## A search of crystals of space group Pnma for a specified band gap

Using LDA in GPAW, the band gap is calculated for one candidate after another, in order to find which of 11 crystals of space group Pnma reaches 1.5 eV within 0.1 eV. The structures entering these calculations were taken from an earlier relaxation with r2SCAN+D3(BJ).

The mean atomic mass is known for every candidate and is given in the following table.

```
candidate  mean atomic mass (u)
SbSI                      93.57
MgGeO3                    28.99
HgSe                     139.78
SbSCl                     63.09
As2Se3                    77.35
Sb2S3                     67.94
As2Te3                   106.53
In2SeS                    85.17
ReTe2                    147.14
HgS                      116.33
BiSCl                     92.16
```

Among crystals of space group Pnma, the band gap has in earlier results mostly fallen as the mean atomic mass rises, and the search is guided accordingly.

The first candidate is BiSCl, whose band gap comes out as 1.7 eV.

To lower the result, the search moves to a higher mean atomic mass: SbSI, with 93.57 u, gives 1.5 eV.

The result matches the target of 1.5 eV within the tolerance, so this crystal is the one looked for, found after two runs.